Using SIESTA with PBEsol, runs for Os (hcp) at different values of pressure are made until the Fermi velocity comes within 0.009 ×10⁵ m/s of 8.061 ×10⁵ m/s. Available settings for the runs: 0, 2.5, 5 and 7.5 GPa, and no others.

First run at 2.5 GPa: 8.117 ×10⁵ m/s. That is too high, and one run does not show which way to move, so a second run goes at 7.5 GPa. It gives 8.230 ×10⁵ m/s. From the last two runs, a linear estimate gives roughly 0.0 GPa. The closest setting that can be run is 0 GPa, and it yields 8.058 ×10⁵ m/s. That is within tolerance, so the search stops here.